Crystals of space group P-6m2 that contain ruthenium with a prescribed volume per atom

Which of the 8 crystals of space group P-6m2 that contain ruthenium has a volume per atom of 13.4 Å³, within 0.1 Å³, is found by calculating candidates in turn with PBEsol in GPAW. The candidates, with their known mean atomic mass:

| candidate | mean atomic mass (u) |
|---|---|
| CoRu5 | 94.0 |
| RuMoCN | 55.8 |
| RuMoGe | 89.9 |
| RhRu5 | 101.4 |
| Ru6WMo | 110.8 |
| IrRu5 | 116.3 |
| HfAlRu3N3 | 68.8 |
| NiRu5 | 94.0 |

The choice is guided by earlier results for crystals of space group P-6m2 that contain ruthenium: in these, a higher mean atomic mass mostly comes with a larger volume per atom.

We start with RuMoCN. The result is 9.9 Å³. The last result is too low, so the next candidate has a higher mean atomic mass: Ru6WMo, with 110.8 u. It gives 13.8 Å³. Linear estimate: mean atomic mass about 105.2 u. Nearest remaining candidate: RhRu5, 101.4 u. Result: 13.4 Å³. The result is within the tolerance, so this is the crystal that was looked for.